Our target is a surface energy of 1.347 J/m², within 0.080 J/m², among 12 films with (001) faces. Candidates are calculated one at a time with r2SCAN in VASP.

We start from the mean nearest-neighbour distance values of the candidates, which earlier calculations have already provided.

<table>
<tr><th>candidate</th><th>crystal structure</th><th>film</th><th>mean nearest-neighbour distance (Å)</th></tr>
<tr><td>ZrSi(001)</td><td>Pnma</td><td>5.3 Å</td><td>2.56</td></tr>
<tr><td>Ni2SiGe(001)</td><td>P2_1/m</td><td>17.0 Å</td><td>2.29</td></tr>
<tr><td>PtO2(001)</td><td>Pnnm</td><td>4.7 Å</td><td>1.94</td></tr>
<tr><td>SiGeO4(001)</td><td>P2_1/c</td><td>9.4 Å</td><td>1.72</td></tr>
<tr><td>NiSi(001)</td><td>P2_13</td><td>11.2 Å</td><td>2.31</td></tr>
<tr><td>In(001)</td><td>I-43d</td><td>3.9 Å</td><td>3.00</td></tr>
<tr><td>GaAu(001)</td><td>Pnma</td><td>12.6 Å</td><td>2.61</td></tr>
<tr><td>AlMoB(001)</td><td>Cmcm</td><td>4.6 Å</td><td>2.14</td></tr>
<tr><td>Cd3Se2S(001)</td><td>Immm</td><td>5.9 Å</td><td>2.74</td></tr>
<tr><td>HfTa2C3(001)</td><td>I4/mmm</td><td>6.7 Å</td><td>2.19</td></tr>
<tr><td>Ag2Pt3(001)</td><td>C2/m</td><td>4.5 Å</td><td>2.71</td></tr>
<tr><td>CrMoSi2(001)</td><td>P2_1</td><td>9.4 Å</td><td>2.39</td></tr>
</table>

Among films with (001) faces, a larger mean nearest-neighbour distance has mostly gone together with a lower surface energy in earlier results. This trend guides which candidate we try next.

First in line is AlMoB(001). Its surface energy is 2.903 J/m². The value lies above the target, so we move to Cd3Se2S(001), whose larger mean nearest-neighbour distance of 2.74 Å should help. It gives 0.669 J/m². A straight line through the last two results puts the target at a mean nearest-neighbour distance of about 2.56 Å. Of the candidates left, ZrSi(001) comes nearest, with 2.56 Å, and it gives 2.374 J/m². From a linear estimate based on the last two results, the target corresponds to a mean nearest-neighbour distance near 2.67 Å. The closest remaining candidate is Ag2Pt3(001) (2.71 Å), which yields 1.378 J/m². This meets the target of 1.347 J/m² within the tolerance, so the search ends with this crystal.